Tuning the share of Se replaced by S to reach a chosen volume per atom for SnSe (rock salt)

For SnSe (rock salt), the question was which share of Se replaced by S would bring the volume per atom to 23.44 Å³, within 0.10 Å³. Runs with PBEsol in GPAW were made to settle it. Calculations were limited to the settings 0, 25, 50, 75 and 100 %.

A first run was made at 50 %. It gave 24.83 Å³. Too high, but one run alone did not reveal which way to move. A run at 75 % followed and gave 24.17 Å³. The result had moved towards the target without reaching it, so 100 % was tried next, with 23.49 Å³ as the result. With the result inside the tolerance around the target of 23.44 Å³, the search finished after three runs.

For reference, the runs were tabulated as follows, in the sequence in which they were performed.

| share replaced (%) | volume per atom (Å³) |
|---|---|
| 50 | 24.83 |
| 75 | 24.17 |
| 100 | 23.49 |